Which of 12 crystals that contain sulfur has a band gap of 0.532 eV, within 0.100 eV? The band gap is calculated for one candidate at a time with HSE06 in VASP. Before these calculations, the structures had been relaxed with a different method, PBE. For all candidates, the mean atomic mass is available before the search begins. The values are as follows.

```
candidate     structure  mean atomic mass (u)
NaNiCuS2           P3m1                    42
MgS         zinc blende                    28
Cd2TeS            P-4m2                    96
Ge5Te3SeS          I4mm                    86
Ti3PtS8            R-3m                    50
CdSbS2Cl           Pnma                    67
Sc2MnS4          spinel                    39
Pb2TeS             R-3m                   144
MgZnS2            P-4m2                    38
FeSO4              Cmcm                    25
Hf2TeS3            Ima2                    97
Cd6TeSe2S3         P31m                    88
```

Among crystals that contain sulfur, a higher mean atomic mass has mostly gone with a smaller band gap in earlier results. This trend guides the choice of candidates. The first crystal to be calculated is Ti3PtS8, and the result is 0.846 eV. Because the value is too high, the search turns to CdSbS2Cl, which has a higher mean atomic mass (67 u). The calculation gives 2.430 eV. Contrary to the rule of thumb, CdSbS2Cl lies further from the target than the previous candidate. This shows that the mean atomic mass is not the only factor, and the search goes on. To bring the value down, the next candidate should have a higher mean atomic mass. The choice is Hf2TeS3, at 97 u, which gives 0.437 eV. This crystal is the one that was looked for, so the search ends here.